## Which pressure brings CaHfTiPbO6 (Pm) to the target lattice parameter b?

Using MACE-MPA-0 in MACE, we look for the pressure at which CaHfTiPbO6 (Pm) has a lattice parameter b of 3.9641 Å, give or take 0.0040 Å. The workflow supports runs at 0, 3, 6 and 12 GPa and at no other settings.

The first run, at 12 GPa, gives 3.9257 Å.

The value so far is too low. Since pressure usually shortens the lattice parameters, the next setting to try is 3 GPa, which gave 3.9848 Å.

A linear estimate based on the last two runs gives about 6.2 GPa. The closest available choice is 6 GPa, which yields 3.9636 Å.

We have our answer: 6 GPa, with a result of 3.9636 Å. That took three runs.